Here we search 11 crystals that contain tungsten for a formation energy of −2.3772 eV/atom, allowing 0.0900 eV/atom either way. Every calculation is an r2SCAN run in VASP, made for one candidate before moving on. From earlier calculations, the mean nearest-neighbour distance of each candidate is already known, as listed below.

| candidate | mean nearest-neighbour distance (Å) |
|---|---|
| VWSi (half-Heusler) | 2.549 |
| WMoC2 (P-6m2) | 2.199 |
| W3MoN4 (P3m1) | 1.993 |
| ZrW2 (cubic Laves) | 2.855 |
| VIr2W (Imma) | 2.563 |
| Nb2W3C2N3 (P-6m2) | 2.183 |
| RuW (P4/mmm) | 2.741 |
| VWO5 (Pmn2_1) | 1.785 |
| W3MoO12 (I4mm) | 1.820 |
| TaNbW4 (Cmmm) | 2.737 |
| Ta2WSi6 (C222) | 2.547 |

We are guided by earlier results for crystals that contain tungsten: within this group, a larger mean nearest-neighbour distance mostly goes with a higher formation energy.

1. The first candidate is W3MoO12, whose formation energy comes out at −2.2464 eV/atom.
2. To bring the value down, we move to VWO5, whose mean nearest-neighbour distance of 1.785 Å is smaller. Its result is −2.4044 eV/atom.

So this is the crystal we were seeking, and no further candidates need be examined.